# Which of the crystals of space group Immm has the transverse speed of sound we want

The task is to find, among 11 crystals of space group Immm, one with a transverse speed of sound of 4.442 km/s, give or take 0.100 km/s. Candidates are calculated one by one with PBEsol in VASP.

The table that follows sets out the volume per atom for each candidate, taken from earlier calculations.

| candidate | volume per atom (Å³) |
|---|---|
| Sc3In2N5 | 11.76 |
| Sc4AlN5 | 10.67 |
| GeSn3O8 | 11.51 |
| HfTi2N3 | 10.07 |
| VPd2 | 13.85 |
| W3GeO8 | 10.70 |
| Nb2NiSi2 | 13.97 |
| Ta2WMo | 16.44 |
| HfSi3O8 | 9.04 |
| ZrTi2C3 | 10.90 |
| Cu2Pt | 12.72 |

Among crystals of space group Immm, a larger volume per atom has usually gone together with a lower transverse speed of sound. That pattern steers the search.

Beginning with Cu2Pt, we obtain a transverse speed of sound of 2.092 km/s. The last result is too low. Going to a smaller volume per atom means HfSi3O8, with 9.04 Å³, and its result is 4.977 km/s. Joining the last two results with a straight line gives a volume per atom of about 9.72 Å³ for the target, and among the remaining crystals HfTi2N3 (10.07 Å³) lies nearest. Its result is 4.569 km/s. A straight line through the last two results puts the target at a volume per atom of about 10.39 Å³. The nearest of the remaining candidates is Sc4AlN5, at 10.67 Å³, and it gives 6.132 km/s. The result for Sc4AlN5 is further from the target than before, against the rule of thumb, which means the volume per atom does not tell the whole story. The search goes on regardless. Since the value is above the target, a crystal with a larger volume per atom comes next. Sc3In2N5, whose volume per atom is 11.76 Å³, yields 4.458 km/s. With that result, the search has found its crystal, after five runs.